### The biaxial strain in the (100) plane at which Zn2TeSe (P-4m2) attains a specified volume per atom

The volume per atom of Zn2TeSe (P-4m2) is to be brought to 25.895 Å³, within 0.030 Å³, by adjusting the biaxial strain in the (100) plane. All runs use PET-MAD-S 1.6 in UPET 0.3.1. Results can be obtained at -1, -0.5, 0, +0.5 and +1 %. Intermediate or additional settings are not available.

The first run, at 0 %, gives 25.547 Å³. At this stage the result is too low. It is known that stretching a crystal usually gives it more volume. The search therefore moves to +0.5 %, where the value is 25.711 Å³.

The straight line through the previous two results meets the target at about +1.06 %. Taking the nearest available setting, +1 %, the value obtained is 25.884 Å³. This lies within the tolerance, and the search ends here.